This search looks for the pressure that brings the lattice parameter c of Cu3Rh (Cmme) to 16.95 Å, with a tolerance of 0.01 Å, using PET-OMat-S calculations run in UPET 0.3.1. Only the settings 0, 2, 4 and 6 GPa were available for the runs.

Starting at 2 GPa, we obtain 17.10 Å. With the value too high, the choice of the next setting follows from the fact that pressure usually shortens the lattice parameters. Accordingly, 6 GPa is tried next, and it yields 16.95 Å. The result is close enough to the target of 16.95 Å, and the search stops after two runs.